The task is to find which of 11 crystals of four elements reaches an extinction coefficient at 193 nm of 1.479 ±0.060. Candidates are run one by one with r2SCAN in VASP. All structures had been relaxed with PBEsol before these runs.

Here are the candidates with their band gap, taken from earlier calculations:

```json
[
  {"candidate": "K3NaH4S4 (P1)", "band gap (eV)": 3.5},
  {"candidate": "ZrZnAg2Se4 (I-42m)", "band gap (eV)": 1.2},
  {"candidate": "LaLu4Y3O12 (Pm)", "band gap (eV)": 5.0},
  {"candidate": "Lu2NbVO8 (C2)", "band gap (eV)": 3.0},
  {"candidate": "KNa3H4S4 (P1)", "band gap (eV)": 3.5},
  {"candidate": "Ge4TeSeS2 (Pm)", "band gap (eV)": 0.0},
  {"candidate": "Cu2HgSnSe4 (I-4)", "band gap (eV)": 0.0},
  {"candidate": "Cu2HgSnS4 (I-4)", "band gap (eV)": 0.0},
  {"candidate": "ZrZnCu2Se4 (I-42m)", "band gap (eV)": 1.0},
  {"candidate": "LaLu2YO6 (Pmn2_1)", "band gap (eV)": 5.0},
  {"candidate": "Cu2HgSnTe4 (I-4)", "band gap (eV)": 0.0}
]
```

Earlier results for crystals of four elements show that a larger band gap mostly goes with a lower extinction coefficient at 193 nm, which guides the choice here.

The first candidate is KNa3H4S4, with an extinction coefficient at 193 nm of 0.559.

Too low. A smaller band gap should help, so the next candidate is Ge4TeSeS2, with a band gap of 0.0 eV. It gives 2.030.

Linear estimate: the target sits at a band gap near 1.3 eV. Of the remaining candidates, ZrZnAg2Se4 (1.2 eV) is closest, giving 1.329.

By a linear estimate the target needs a band gap of about 0.9 eV. I ran ZrZnCu2Se4 (1.0 eV), the nearest remaining, and got 1.505.

So this one matches 1.479, and the search ends here.